We search among 12 crystals that contain arsenic for one with a band gap of 0.96 eV. A difference of 0.05 eV is allowed. Each candidate is calculated in turn with PBE in Elk 10.4.9. Before these calculations, all structures had been relaxed with PBEsol. The known values of the mean atomic mass are these:

| candidate | mean atomic mass (u) |
|---|---|
| YScAs2 (P4/mmm) | 70.93 |
| ZnSiAs2 (I-42d) | 60.83 |
| AlGa2As3 (Imm2) | 65.20 |
| AlGaSbAs (Pmm2) | 73.35 |
| Mg3As2 (P-3m1) | 44.55 |
| GaInAsP (P3m1) | 72.61 |
| CaZn2As2 (P-3m1) | 64.14 |
| GaAlAs2 (P3m1) | 61.64 |
| AsTe (rock salt) | 101.26 |
| In4As3P (Amm2) | 89.38 |
| Ga4AsP3 (P-4m2) | 55.84 |
| GaAs (NiAs type) | 72.32 |

The mean atomic mass helps us here. In earlier results for crystals that contain arsenic, crystals with a higher mean atomic mass mostly had a smaller band gap.

First we calculate GaAs. Its band gap is 0.00 eV. This lies below the target. So we move to a lower mean atomic mass. Mg3As2 has 44.55 u and gives 0.95 eV. This crystal meets the target of 0.96 eV. The search ends after two runs.